## Picking one of the crystals of three elements by its minimum direct gap

The goal is a minimum direct gap of 4.56 eV, within 0.20 eV. The candidates are 13 crystals of three elements. We compute them one by one using PBE in VASP. The atoms were not relaxed in these runs. That step had been done before, with PBEsol.

Each candidate comes with a known mean atomic mass. The table shows these values.

```
candidate  structure  mean atomic mass (u)
Cd4HgTe5        Imm2                 128.8
GaBP2            R3m                  35.6
Pb5Br8Cl2       P4/n                 116.4
Sn3CO8            C2                  41.3
K5AgTe3        P-62m                  76.2
YScO3            R32                  36.4
AlBN2         Pmn2_1                  16.5
CuAgCl2         R-3m                  60.6
CsLiGe2         Imm2                  71.3
Si3PbO8         Immm                  35.0
K2HgO2        I4/mmm                  62.2
AlHO2           Pnma                  15.0
Al2CdS4       spinel                  42.1
```

Here is a rule of thumb for crystals of three elements. When the mean atomic mass is higher, the minimum direct gap is mostly smaller. Earlier results support this, and we use it to choose.

1. The search begins with Sn3CO8. Its minimum direct gap is 1.81 eV.
2. Below target. We go to AlHO2, with its lower mean atomic mass of 15.0 u, and get 6.06 eV.
3. Fit a line through the two latest results. It suggests a mean atomic mass of roughly 24.3 u. Among the rest, AlBN2 is closest with 16.5 u. That gives 4.54 eV.

This meets 4.56 eV within the tolerance. So the search has found its crystal.